Share of I replaced by Cl as a control on the lattice parameter a of KI (rock salt)

We sought the share of I replaced by Cl at which the lattice parameter a of KI (rock salt) reached 6.23 Å to within 0.04 Å, using PBEsol calculations in VASP. The available runs covered 0, 25, 50, 75 and 100 % and no other settings.

The search began at 0 %, with a result of 7.01 Å.

Because the first run, at an extreme setting, already gave a value that was too high, the search could only move in one direction. 50 % came next and gave 6.70 Å.

The direction was right but the step too small, so we tried 75 %. This gave 6.50 Å.

The previous step fell short, so 100 %, further along, came next. It gave 6.25 Å.

The value was within the tolerance, which ended the search.